Among 13 crystals of space group P4/mmm, I want one whose shear modulus is 50 GPa, within 4 GPa. I run PET-OMat-S in UPET, one candidate after another.

The mean nearest-neighbour distance of every candidate is already known from earlier calculations. I list them here.

```
candidate     mean nearest-neighbour distance (Å)
Al5Co4Ru                                    2.489
KScTi2O6                                    2.075
GePb3S4                                     2.845
Cs2CdPbBr5Cl                                3.065
Sc6AlGaC2                                   2.433
TiNbPb2O6                                   2.160
NbCrC2                                      2.168
TiTaMo2                                     2.767
Al4CoPtRu2                                  2.562
Mg6Zn2GaN                                   2.437
Al6PtRh4Ir                                  2.604
NbAl6W                                      2.716
InFePd6                                     2.748
```

My choice follows earlier results for crystals of space group P4/mmm, in which the shear modulus is mostly lower where the mean nearest-neighbour distance is larger.

Starting with KScTi2O6: 67 GPa. The result is above the target, so the next pick has a larger mean nearest-neighbour distance. That is NbCrC2, with 2.168 Å, and it gives 129 GPa. Against expectation, NbCrC2 ends up further from the target. Other things besides the mean nearest-neighbour distance matter. I carry on. Since the value exceeds the target, TiTaMo2 comes next, with a larger mean nearest-neighbour distance of 2.767 Å. It gives 21 GPa. The last two results, joined by a straight line, point to a mean nearest-neighbour distance of about 2.606 Å. I pick Al6PtRh4Ir, at 2.604 Å, and get 61 GPa. A linear estimate gives a mean nearest-neighbour distance of about 2.649 Å. Among the remaining candidates, NbAl6W is closest with 2.716 Å. It gives 78 GPa. NbAl6W went the wrong way, contrary to the rule of thumb. The mean nearest-neighbour distance does not decide everything. The search goes on. Since the result is too high, I moved to a crystal with a larger mean nearest-neighbour distance, namely InFePd6 (2.748 Å), which gives 51 GPa. So this is the one, and I stop here.